For LiFeF4 (I4_1/amd), the lattice parameter c depends on pressure. Which value gives 6.75 Å, within 0.02 Å? PBE calculations in Quantum ESPRESSO decide. The choice of settings is fixed. Calculations can be done at 0, 2.5, 5 and 7.5 GPa, and at no other values.

The first run, at 0 GPa, gives 6.90 Å. Our value is too high. Because pressure usually shortens the lattice parameters, the search moves toward 5 GPa. That run gives 6.63 Å.

By a straight line through the last two points, the target lies at about 2.8 GPa. The run at 2.5 GPa, the nearest setting, gives 6.74 Å. This is within the tolerance. The search ends.